At which strain along [11-20] under uniaxial stress does the uniaxial stress of Ti (hcp) reach -0.793 GPa, within 0.100 GPa? Calculations with HSE06 in the unnamed code can answer this. Runs were possible at a fixed set of settings only. These were -1, -0.5, +0.5 and +1 %.

We start at +0.5 %. The result is 0.718 GPa. The current value is too high. Here the physics helps, since more stretching needs more tensile stress. The next setting is therefore -1 %. It gives -1.570 GPa. Fitting a straight line to the last two runs gives about -0.49 %. So the next run is at -0.5 %. It gives -0.750 GPa. That meets the target of -0.793 GPa, so the search is over.